Finding the share of Ga replaced by Al that gives GaN (wurtzite) the wanted lattice parameter a

To find out which share of Ga replaced by Al brought the lattice parameter a of GaN (wurtzite) to 3.1223 Å (within 0.0040 Å), I did a series of calculations in UPET with PET-MAD-S 1.6+D3(BJ). Only the settings 0, 12.5, 62.5, 75 and 100 % were available for runs, so I could not check anything in between.

The first run, at 12.5 %, gave 3.1629 Å.

This was too high. With only one result I could not tell which way to move, so the second run was at 62.5 %, giving 3.1250 Å. That matched the target of 3.1223 Å within the tolerance, so I stopped.